### Setting the density of Ta2Nb4C3 (P-3m1) by varying the strain along [1-100] under uniaxial stress

We look for the strain along [1-100] under uniaxial stress that brings the density of Ta2Nb4C3 (P-3m1) to 10.039 g/cm³, allowing a tolerance of 0.007 g/cm³. The calculations use PBE in VASP 6.6.1. Since calculations could be done at -1.5, -0.75, 0, +0.75 and +1.5 % only, the question must be answered among these values.

Starting at 0 %, we find 10.073 g/cm³. Because stretching a crystal usually lowers its density and the current value is too high, the search moves to +0.75 %. The result there is 10.038 g/cm³. The result is therefore acceptable and no further runs are needed. If we interpolate between the runs, we find that precisely 10.039 g/cm³ corresponds to about +0.729 %.